Among 13 crystals that contain tantalum, one with a mean nearest-neighbour distance of 2.6749 Å, within 0.0300 Å, was searched for by calculating candidates one by one with PBE in VASP. Known values of the mean atomic mass for all candidates are given in the following table.

```
candidate           mean atomic mass (u)
TaNbAg2S6 (Pmc2_1)                 68.20
TaAlO4 (P-4m2)                     45.32
TaNb2V2N5 (R3m)                    53.87
Ta5As4 (I4/m)                     133.83
Ta2SiC (R-3m)                     100.50
Ta2AsP (Pmm2)                     116.95
CaTa2PbO6 (I-42m)                  70.52
Ta2S5 (Pmm2)                       74.60
TaNbC (P-3m1)                      95.29
TaSbS5 (I4mm)                      66.14
TaCo4Mo (F-43m)                    85.44
K2TaNbS6 (P4/mmm)                  54.44
TaSiC2 (P-4m2)                     58.26
```

For crystals that contain tantalum, earlier results indicate that the mean nearest-neighbour distance is mostly larger where the mean atomic mass is higher. This served as a guide in the search.

For TaNb2V2N5, the first candidate, the calculated mean nearest-neighbour distance is 2.1399 Å. Next, Ta2AsP was chosen for its higher mean atomic mass of 116.95 u, since the previous value was too low. It yields 2.5646 Å. From the last two results, a straight line meets the target at a mean atomic mass of roughly 133.33 u. Among those left, Ta5As4 is nearest with 133.83 u, and its result is 2.6683 Å. With this result within the tolerance, the crystal meets the target of 2.6749 Å, and no further candidates were examined.